**Searching crystals that contain phosphorus for a target band gap**

To identify which of 10 crystals that contain phosphorus has a band gap of 1.1 eV within 0.1 eV, we calculate the candidates one at a time with PBE in GPAW. A relaxation with PBEsol provides the crystal structures used here. The table collects the mean atomic mass of the candidates, which we know before starting.

```
candidate          mean atomic mass (u)
Al2Ga4Sb3P3 (Pm)                   65.9
AlP (zinc blende)                  29.0
In4SbAs2P (P-42m)                  95.2
TlCuSn2P4 (I-4)                    78.7
B4Sb3P (P-43m)                     54.9
AlGa5P6 (P31m)                     46.8
Ga2SnPbAs2P2 (Cm)                  84.6
MgSiP2 (Pna2_1)                    28.6
Li16Ta2P8O (R-3)                   27.3
AlGa3P2N2 (P3m1)                   40.8
```

The choice follows a trend from earlier results for crystals that contain phosphorus: those with a higher mean atomic mass mostly show a smaller band gap.

We start with Li16Ta2P8O, whose band gap comes out at 1.9 eV. The value exceeds the target, and we choose B4Sb3P, whose mean atomic mass is higher at 54.9 u. It gives 0.9 eV. The last two results place the target at a mean atomic mass of about 49.4 u on a straight line. Nearest among the remaining crystals is AlGa5P6 (46.8 u), which gave 1.5 eV. Search terminated without result. From the results so far and the search rule, the sought crystal should have a mean atomic mass between 46.8 u and 54.9 u. None of the untried candidates falls in this interval. Closest value obtained: 0.9 eV, for B4Sb3P.